The goal was to identify which of 12 crystals that contain nitrogen has a band gap of 2.415 eV to within 0.070 eV. For this purpose, the band gap was calculated with PBE in SIESTA, one candidate after another.

The known values of the mean atomic mass for the candidates are collected in the following table.

| candidate | mean atomic mass (u) |
|---|---|
| Nb3CrN4 (R-3m) | 48.34 |
| ScAl2InN4 (I-4m2) | 33.72 |
| GaIn2BN4 (Cm) | 45.78 |
| AlBN2 (R-3m) | 16.45 |
| GaN (rock salt) | 41.87 |
| Hf2Ti2CN3 (Cm) | 63.34 |
| Sc3GaInN5 (I4mm) | 38.94 |
| Mg2ZnN2 (P-3m1) | 28.40 |
| TiW3CN3 (P3m1) | 81.68 |
| Cd3SbN (Pmmm) | 94.60 |
| Zr2HfTiN4 (Imma) | 58.10 |
| YGaN2 (I4_1/amd) | 46.66 |

Earlier results for crystals that contain nitrogen link a higher mean atomic mass to a smaller band gap in most cases, and this tendency served as a guide in choosing among them.

The search started with GaIn2BN4, whose band gap comes out as 0.327 eV.

The value falls short of the target, and we therefore selected Mg2ZnN2, whose mean atomic mass of 28.40 u is lower. Its calculation gives 0.517 eV.

As the value lies below the target, the search continued with AlBN2, which has a lower mean atomic mass of 16.45 u and gives 2.461 eV.

Its value matches the target of 2.415 eV within the tolerance, so this is the crystal that was sought.